## Screening point defects in crystals that contain antimony for a given defect formation energy

The defect formation energy of 9 point defects in crystals that contain antimony is calculated one candidate after another with rev-vdW-DF2 in VASP, until one is within 0.06 eV of 1.71 eV. Earlier calculations provide the maximum shift of a host atom for all candidates, as listed below.

```
candidate    crystal structure                                                defect  max. shift of a host atom (Å)
GeSb2Te4                   R3m           Te vacancy (next to 3 Ge), cell of 27 atoms                          0.287
SnBiSbSe4                  R3m                          Sb vacancy, cell of 27 atoms                          0.162
SbSI                      Pnma                           S vacancy, cell of 23 atoms                          0.462
GeBiSbTe4                  R3m                   Sb-on-Bi antisite, cell of 28 atoms                          0.100
GaGe2SbTe5                P3m1  Te vacancy (next to 3 Ga and 3 Ge), cell of 35 atoms                          0.169
GeSb4Te7                 P-3m1     Ge-on-Te antisite (site 4 of 4), cell of 36 atoms                          0.201
GeSb2Te2Se2                R3m                     Te interstitial, cell of 29 atoms                          1.251
Bi2Sb2Te3S3                R3m      Te-on-S antisite (site 3 of 3), cell of 30 atoms                          0.129
BSbN2                    P-3m1                          Sb vacancy, cell of 31 atoms                          0.229
```

For point defects in crystals that contain antimony, earlier results indicate that the defect formation energy is mostly higher when the maximum shift of a host atom is larger. This rule guided the next choice. For the first candidate, the Te vacancy in GaGe2SbTe5, the result is 1.24 eV. Too low a value calls for a larger maximum shift of a host atom. The next candidate, the S vacancy in SbSI with 0.462 Å, gives 1.58 eV. Because the result is too low, the Te interstitial in GeSb2Te2Se2 is calculated next, as its maximum shift of a host atom of 1.251 Å is larger. It gives 2.14 eV. Based on the results and the rule used to guide the search, the crystal sought should have a maximum shift of a host atom between 0.462 Å and 1.251 Å. None of the remaining candidates falls within these limits, so the search was stopped. The nearest value came from the S vacancy in SbSI (1.58 eV).